## Finding a crystal with a chosen density among crystals that contain hydrogen

Which of 10 crystals that contain hydrogen has a density of 1.4 g/cm³, within 0.1 g/cm³? To find out, I calculated the density for one candidate at a time. I used MACE-MPA-0 in MACE. Each candidate has a known mean atomic mass. These values are given below.

```
candidate	structure	mean atomic mass (u)
CsRbP2H4O8	Pm	25.8
K2SnH6O6	R-3	19.9
Na3TaH6O7	R3	21.6
CsAgH4SO5	Cm	29.7
SrGaGeH	P3m1	57.7
Ca2AsH	P4/mmm	39.0
BaHCl	P4/nmm	57.9
Ba8P4H2O	I4/mmm	82.7
AlH3	R-3c	7.5
SmH2	fluorite	50.8
```

Among crystals that contain hydrogen, a higher mean atomic mass mostly goes with a higher density. This is known from earlier results. It helps us choose the next candidate.

The first crystal to be calculated is BaHCl. It gives 4.1 g/cm³. This is too high. The next choice is K2SnH6O6, which has a lower mean atomic mass of 19.9 u. Its result is 2.9 g/cm³. The value lies above the target. A crystal with a lower mean atomic mass is therefore next. This is AlH3, at 7.5 u. The result is 1.4 g/cm³. This crystal meets the target. No further candidates need to be checked.